## Search for a specified maximum zone-centre phonon frequency without LO shift in crystals that contain zinc

Using SevenNet-l3i5 in SevenNet, we calculate the maximum zone-centre phonon frequency without LO shift of 12 crystals that contain zinc one by one until a value of 700 cm⁻¹, within 20 cm⁻¹, is found. Values of volume per atom for all candidates, known from earlier calculations, are collected in the table below.

```
candidate	structure	volume per atom (Å³)
ZnCd2F6	P-3m1	12.9
ZnCuSi2O6	R3	9.2
ZnCu2O3	P-3m1	9.7
Zn6Te4SeS	P3	27.0
SrZnO2	R-3m	19.5
Zn3CdO4	Amm2	14.1
ZnGeSeC	I2_12_12_1	17.6
Mg5Zn2O7	Immm	9.8
ThZnSe3	Cmcm	24.2
HfZn2SnO6	R3	11.8
ZnO	P4_2/mnm	13.0
Zn7SeS6	R3m	20.7
```

The choice of candidates follows a trend from earlier results for crystals that contain zinc: a larger volume per atom mostly comes with a lower maximum zone-centre phonon frequency without LO shift.

The calculation begins with Zn7SeS6 and yields 310 cm⁻¹. The value is too low. We therefore turn to ZnCu2O3, whose volume per atom is smaller at 9.7 Å³, and obtain 442 cm⁻¹. This is below the target, so a crystal with a smaller volume per atom is next: ZnCuSi2O6, with 9.2 Å³. It gives 719 cm⁻¹. With a result matching 700 cm⁻¹, this crystal is the one sought, identified after three runs.